The aim was to find, among 15 crystals of the CsCl type, a crystal with a shear modulus of 107.0 GPa within 4.0 GPa. Calculations used rev-vdW-DF2 in CP2K, one candidate after another. The table below lists the mean nearest-neighbour distance of each candidate from earlier calculations.

| candidate | mean nearest-neighbour distance (Å) |
|---|---|
| LaZn | 3.26 |
| ScZn | 2.89 |
| HfRu | 2.80 |
| YZn | 3.08 |
| ScAg | 2.96 |
| ScPt | 2.84 |
| RuSi | 2.55 |
| HfOs | 2.80 |
| OsSi | 2.56 |
| AlRu | 2.60 |
| ScCd | 3.05 |
| ScCu | 2.80 |
| TiOs | 2.67 |
| ZrZn | 2.88 |
| LuZn | 3.00 |

Earlier results for crystals of the CsCl type show that those with a larger mean nearest-neighbour distance mostly have a lower shear modulus. We used this to guide the choice.

ScPt was calculated first. It gives 44.8 GPa. The result falls short of the target. RuSi, with its smaller mean nearest-neighbour distance of 2.55 Å, gives 105.7 GPa. It is therefore the crystal we were looking for. The search took two runs.